Search over share of Cu replaced by Pt for a target density in Cu4Ag3 (I4/mmm)

Search log for Cu4Ag3 (I4/mmm): which share of Cu replaced by Pt gives a density of 15.710 g/cm³, with a tolerance of 0.300 g/cm³? Each point is a MACE-MPA-0 calculation in MACE 0.3.16. Only 0, 25, 50, 87.5 and 100 % are available as settings for the runs.

First run at 25 %: 11.109 g/cm³.

Below target so far. To find out which way to go, the next run is at 0 % and gives 9.357 g/cm³.

Fitting a straight line to the last pair of runs points to about 91 %. At 87.5 %, the nearest setting on offer, the result is 15.168 g/cm³.

Drawing a straight line through the two latest results puts the target at about 96 %, so 100 % is used as the nearest available setting. Result: 15.848 g/cm³.

This meets the tolerance. Search finished.